## Crystals of space group I4/m: selection by maximum zone-centre phonon frequency without LO shift

Which of 10 crystals of space group I4/m has a maximum zone-centre phonon frequency without LO shift of 214.5 cm⁻¹, within 30.0 cm⁻¹? To answer this, the maximum zone-centre phonon frequency without LO shift is calculated for one candidate at a time with PBEsol in Quantum ESPRESSO. Known from earlier calculations, the volume per atom of the candidates is as follows.

\begin{tabular}{lr}
\hline
candidate & volume per atom (Å³) \\
\hline
Sr2TiPbO6 & 13.1 \\
Sc4AlN5 & 10.6 \\
Ba2CaTeO6 & 14.8 \\
Tl2Te5 & 33.4 \\
Sr2YTaO6 & 13.9 \\
In2Te5 & 33.0 \\
Mg4Sc & 22.6 \\
Sr2TaInO6 & 13.3 \\
Ga2Te5 & 30.0 \\
Sr2HfTiO6 & 12.6 \\
\hline
\end{tabular}

Guided by earlier results for crystals of space group I4/m, in which a larger volume per atom mostly came with a lower maximum zone-centre phonon frequency without LO shift, the search picks its candidates accordingly.

For the first candidate, Sr2TiPbO6, the maximum zone-centre phonon frequency without LO shift comes out as 733.0 cm⁻¹. Because the last result is too high, Ga2Te5 is chosen next for its larger volume per atom, 30.0 Å³. It yields 226.5 cm⁻¹. This crystal is therefore the one sought, and the search ends.